Question: which of 12 crystals that contain zirconium has a density of 6.97 g/cm³, within 0.20 g/cm³? The density is calculated one candidate at a time with CHGNet 0.3.0 in the chgnet package.

Each candidate's mean atomic mass is known in advance, as follows:

```
candidate          structure  mean atomic mass (u)
ZrTi2N3                 C2/m                    38
Ba2ZrVS6               P-3m1                    61
ZrTiCoNiO6                R3                    35
Zr2HfTiO8               P2/m                    45
ZrTi3N4                 Cmmm                    36
ZrHfSe4               P4/mmm                    98
ZrCo2            cubic Laves                    70
PbZrO3      cubic perovskite                    69
ZrHfSi2O8               C222                    38
ZrTiSi2               Pmc2_1                    49
ZrTaSiN                  R3m                    79
ZrHfO2                  P321                    75
```

Earlier results for crystals that contain zirconium show that those with a higher mean atomic mass mostly have a higher density. This guides the choice of the next candidate.

The search starts at ZrTi3N4, which gives a density of 5.85 g/cm³. To bring the value up, Zr2HfTiO8 is chosen for its higher mean atomic mass (45 u). Result: 5.95 g/cm³. Too low. Ba2ZrVS6, whose mean atomic mass is 61 u, is higher in mean atomic mass and gives 4.05 g/cm³. Ba2ZrVS6 went the wrong way despite its mean atomic mass, so the mean atomic mass alone does not decide. Continuing. To bring the value up, ZrHfSe4 is chosen for its higher mean atomic mass (98 u). Result: 6.86 g/cm³. This crystal meets the target within the tolerance. The search stops here.